Our question: at what share of Au replaced by Pt does the density of ScAu (CsCl type) reach 11.501 g/cm³, within 0.040 g/cm³? We answer it with PBEsol calculations in VASP. Keep in mind that we cannot pick any setting we like. Runs exist for 0, 33.3, 66.7 and 100 % and nothing else.

Run one, at 0 %, gives 10.623 g/cm³. We started at the extreme setting. The value was too low. So we can only move in one direction, and 33.3 % comes next. It gives 10.910 g/cm³. That step helped, but not enough. We take the next one in the same direction, to 66.7 %. It returns 11.195 g/cm³. We moved toward the target but stopped short. The next run is at 100 %, further on. The result is 11.491 g/cm³. That meets the tolerance. No further runs are needed.

Below, each run appears once, in the order in which it was made.

```
share replaced (%)  density (g/cm³)
0                            10.623
33.3                         10.910
66.7                         11.195
100                          11.491
```